This brief records a search for the pressure that brings the volume per atom of InN (zinc blende) to 14.700 Å³, to within 0.070 Å³, using TM as implemented in VASP 6.6.1. Results can be obtained at 0, 5, 10 and 15 GPa. Intermediate or additional settings are not available.

Starting at 0 GPa, the value obtained is 15.680 Å³. At this stage the result is too high. It is known that pressure lowers the volume per atom. The search therefore moves to 5 GPa, where the value is 15.156 Å³.

From the last two runs, a linear estimate puts the target at approximately 9.4 GPa. The nearest setting that can be used is 10 GPa, which gives 14.694 Å³. This lies within the tolerance, and the search ends here.